The aim is to find a crystal among 10 crystals that contain aluminium whose band gap is 0.828 eV, accurate to 0.070 eV. Candidates are run one at a time with LDA in GPAW 26.7.0. Structures were not relaxed in these runs but taken from a prior relaxation with PBE. Below, each candidate is listed with its known mean atomic mass.

```
candidate    structure  mean atomic mass (u)
Al2PBr            R-3m                  41.2
Al2Ga3InN6          Cm                  38.5
Al3Ga3As2N4         Cm                  41.3
Al2InBN4          P3m1                  29.5
Na2Al2SiSb        P4mm                  41.6
YAlGaN3           P3m1                  37.9
AlIn3O6             Cm                  46.7
AlGa5Sb3N3          Pm                  65.2
Al3InN4             Pm                  31.5
AlGa2As2P         Imm2                  57.9
```

Among crystals that contain aluminium, a higher mean atomic mass has mostly gone with a smaller band gap in earlier results. We use this to choose the next candidate.

Starting with YAlGaN3, the result is 0.948 eV. This is above the target, so we move to a crystal with a higher mean atomic mass, namely Al2Ga3InN6 (38.5 u), which gives 1.738 eV. For Al2Ga3InN6, the result moves away from the target, which the rule of thumb did not lead us to expect. Other factors besides the mean atomic mass must play a part, so the search goes on. Since the value is too high, a crystal with a higher mean atomic mass comes next. That is AlIn3O6, at 46.7 u, and it yields 0.860 eV. This crystal is the one sought, which ends the search after three runs.